This page follows a search among 13 aluminium-doped crystals for a substitution energy of 0.467 eV, within 0.100 eV. Each candidate gets its own PBEsol calculation in Quantum ESPRESSO.

Previous calculations supply the change in volume per atom for all candidates. We list them here.

| candidate | crystal structure | defect | change in volume (%) |
|---|---|---|---|
| FeCo | CsCl type | Al-doped, cell of 32 atoms | 0.43 |
| WSnO5 | C2 | Al-doped, cell of 28 atoms | −2.67 |
| Hg2TeSe | P3m1 | Al-doped, cell of 36 atoms | −0.39 |
| MnTe | NiAs type | Al-doped, cell of 36 atoms | 1.24 |
| SiGe5N8 | Pm | Al-doped, cell of 28 atoms | 0.33 |
| Sc2GaN3 | P-3m1 | Al-doped, cell of 24 atoms | −0.75 |
| Sc2InN3 | Immm | Al-doped, cell of 30 atoms | −1.45 |
| CdGeP2 | R3m | Al-doped, cell of 28 atoms | −0.67 |
| Ti3IrSi4 | Pm | Al-doped, cell of 32 atoms | 0.60 |
| CdHgS2 | R3m | Al-doped, cell of 28 atoms | −0.61 |
| Si6Ge5C | P3m1 | Al-doped, cell of 36 atoms | 0.42 |
| ScGaInN3 | P3m1 | Al-doped, cell of 24 atoms | −0.74 |
| Si2Ge | P3m1 | Al-doped, cell of 24 atoms | 1.11 |

The choice of candidates follows earlier results for aluminium-doped crystals, in which those with a larger change in volume per atom mostly show a higher substitution energy. We start with Al-doped Si2Ge, which gives 0.855 eV. Since the value is too high, we try Al-doped Ti3IrSi4, which has a smaller change in volume per atom (0.60 %). It gives 0.743 eV. Fitting a straight line to the last two results gives about −0.66 % for the change in volume per atom. The closest candidate left is Al-doped CdGeP2 (−0.67 %), which yields −1.047 eV. A straight line through the last two results puts the target at a change in volume per atom of about 0.40 %. Of the crystals left, Al-doped Si6Ge5C comes nearest, with 0.42 %. It gives 0.512 eV. So this crystal is the one we look for, found after four runs.